For TiAl (WC type), we search for the pressure that brings the lattice parameter c to 4.5223 Å, allowing a deviation of 0.0050 Å. All runs use AM05 in SIESTA. Only the following settings are available for runs: 0, 4, 8 and 12 GPa.

The first run, at 0 GPa, gives 4.6222 Å.

At this stage the value is too high. Physics helps with the next step: pressure usually shortens the lattice parameters. We therefore choose 4 GPa, which gives 4.5844 Å.

Drawing a straight line through the last two results, we expect the target near 10.6 GPa. We run at 12 GPa, the closest setting available, and obtain 4.5189 Å.

That is within the tolerance, and the search is complete.